To find at which share of Se replaced by S the electron affinity of PbSe (single layer) comes to 2.532 eV, within 0.020 eV, we ran calculations with r2SCAN in VASP 6.6.1. Only the settings 0, 37.5, 50, 87.5 and 100 % can be used for the calculations.

We start at 50 %, which gives 2.767 eV. The value is too high, and a single run does not indicate the direction. A second run at 0 % therefore follows, and it gives 2.935 eV.

That step was in the wrong direction. We turn around and run at 87.5 %, which gives 2.576 eV. A linear estimate from the last two runs puts the target at about 98 %. We run the nearest available setting, 100 %, and get 2.527 eV. With this result inside the tolerance, the search for 2.532 eV is complete after four runs.

For reference, all runs are collected in the following table in the order they were made.

```
share replaced (%)  electron affinity (eV)
50                                   2.767
0                                    2.935
87.5                                 2.576
100                                  2.527
```